### Finding the pressure at which GePbC2 (P3m1) reaches a given mean nearest-neighbour distance

At which pressure does the mean nearest-neighbour distance of GePbC2 (P3m1) come to 2.0118 Å, to within 0.0008 Å? We answer this question with rev-vdW-DF2 calculations in VASP. The admissible settings for a run are 0, 1, 2 and 4 GPa. No other values can be treated.

Starting at 2 GPa, we obtain 2.0077 Å. As the value found so far is too low and pressure usually brings the atoms closer together, the search continues with 0 GPa. The result at this setting is 2.0162 Å.

A linear estimate from the last two results places the target near 1.0 GPa. We therefore run at 1 GPa, the nearest setting available, and obtain 2.0119 Å. This agrees with the target within the tolerance, and the search concludes.

All of the runs described so far are summarised below in the order of their execution.

```
pressure (GPa)	mean nearest-neighbour distance (Å)
2	2.0077
0	2.0162
1	2.0119
```